# Controlling the transverse strain of B2AsN (P-4m2) by strain along [001] under uniaxial stress

The question is at which strain along [001] under uniaxial stress the transverse strain of B2AsN (P-4m2) reaches 0.38 %, within 0.03 %. Calculations with PBEsol in GPAW 26.7.0 answer it. Calculations are available only at -1.6, -0.8, +0.8 and +1.6 %, so the answer must be chosen from these settings.

The search begins at −0.8 % with a value of 0.18 %.

Because a crystal that is stretched in one direction usually shrinks across it, a value that is too low calls for a move to −1.6 %. That setting gives 0.37 %. The target of 0.38 % is thereby reached within the tolerance, after two runs in total.